The aim here is to find the thickness of a film with (111) faces at which Ni (fcc) has a mean nearest-neighbour distance of 2.4375 Å, to within 0.0007 Å. The runs were done with PBEsol in VASP. Bear in mind that we can only look at 6, 10, 14 and 18 Å, since those are the settings for which runs can be done here.

Starting from 6 Å, the first result is 2.4245 Å. The first run sat at one end of the available settings and its value came out too low. That leaves only the settings on one side, so the next run uses 14 Å, which gives 2.4353 Å. Still short of the target, though in the right direction. A run further along, at 18 Å, yields 2.4378 Å. This is within the tolerance of the target, so the search stops here after three runs.